Which share of Mo replaced by W gives Au3Pt3Mo2 (P4mm) a lattice parameter a of 4.006 Å, within 0.003 Å? Calculations with EAM, carried out in LAMMPS 22 Jul 2025, settle this. The accessible settings are limited to 0, 25, 50, 75 and 100 %.

The search begins at 0 %, which yields 3.979 Å. The opening run, at an outermost setting, returned a value below the target. All remaining candidates lie on one side of it. The search continues with 50 %, which gives 3.999 Å.

A linear estimate from the last two results points to about 68 %. The closest setting that can be used is 75 %. It yields 4.016 Å. The settings 50 % and 75 % are neighbours, and their results enclose the target of 4.006 Å. Both fall outside the tolerance. Of the two, 50 % is closer, with 3.999 Å. The target would be reached at about 60 % on a straight line between them.